## Density of HgS (zinc blende) as a function of share of Hg replaced by Zn

The task is to find the share of Hg replaced by Zn at which the density of HgS (zinc blende) reaches 6.205 g/cm³, within 0.200 g/cm³. Stillinger-Weber calculations in LAMMPS provide the answer. We can run calculations only at 0, 25, 50, 75 and 100 %.

The search begins at 100 %, which gives 4.097 g/cm³.
Because the first run sits at an end of the range and falls short, the search continues on the one remaining side. Setting 50 % follows and yields 6.143 g/cm³.
This lies within the tolerance around the target of 6.205 g/cm³, so the search stops after two runs.